We ask at which pressure the band gap of InP (zinc blende) reaches 0.67 eV, within 0.04 eV. PBE calculations in the unnamed code answer this. Calculations are available only at -2, -1, 0, 0.3, 0.7, 1.5, 3, 5, 7.5 and 10 GPa.

The first run, at 0 GPa, gives 0.44 eV. The value lies below the target. A second run, at -2 GPa, gives 0.24 eV and shows the direction. The last two runs suggest, by a straight line, about 2.30 GPa. The closest setting we can use is 3 GPa. It yields 0.69 eV. The target is reached within the tolerance. In total, three runs were made.